The aim here is to find the thickness of a film with (10-10) faces at which AlN (wurtzite) has a minimum direct gap of 3.39 eV, within 0.01 eV. The minimum direct gap was calculated with r2SCAN in the unnamed plane-wave code. The setting can take only the values 8.1, 10.8, 13.6 and 16.3 Å, and no other values were available for the calculations.

Starting at 13.6 Å, we obtain 3.35 eV.

This falls short of the target. A second run, at 16.3 Å, is needed to see which way the value moves, and it gives 3.39 eV.

This is within the tolerance of the target, and the search ends here.